The task is to find the pressure at which SiPbTeC (R3m) has a mean nearest-neighbour distance of 2.147 Å, to within 0.001 Å. Each run uses rVV10 in the unnamed plane-wave code. Runs can only be done at 0, 1, 2 and 3 GPa. Nothing in between is available.

Starting at 0 GPa, the calculation returns 2.163 Å.

We know that pressure usually brings the atoms closer together. With the value so far too high, the next setting to try is 2 GPa. It gives 2.147 Å.

This meets the tolerance, which ends the search after two runs.